**Finding the share of Zn replaced by Cd that gives ZnS (zinc blende) a chosen density**

The task: find the share of Zn replaced by Cd at which ZnS (zinc blende) has a density of 4.71 g/cm³, to within 0.03 g/cm³. We compute with PBEsol in Quantum ESPRESSO. The set of possible settings consists of 0, 25, 50, 75 and 100 % and nothing in between.

We start at 50 % and obtain 4.61 g/cm³. That is too low, and one run does not show which way to go, so we try 25 %. It gives 4.43 g/cm³.

A linear estimate puts the target at about 64 %. The closest available setting is 75 %, which yields 4.73 g/cm³. We accept this result, since it falls within the tolerance around the target 4.71 g/cm³. The search ends after three runs.

The following table collects the runs in the sequence in which they are carried out.

```
share replaced (%)  density (g/cm³)
50                             4.61
25                             4.43
75                             4.73
```